We seek the share of C replaced by Ge for which the lattice parameter a of TiTa2NbC4 (Cmmm) equals 6.2686 Å within 0.0200 Å. The calculations are done with PET-MAD-S 1.6 using UPET. Runs were possible only at the settings 0, 6.25, 12.5 and 25 %.

The first run, at 25 %, gives 6.7570 Å. Since the first setting lies at one end of the range, a result that is too high leaves only one side open. The search moves to 6.25 %. This run gives 6.3554 Å. Fitting a straight line to the last two runs points to about 2.2 %. We take 0 % as the nearest option. The result is 6.2710 Å. This value meets the target of 6.2686 Å within the tolerance. The search is complete.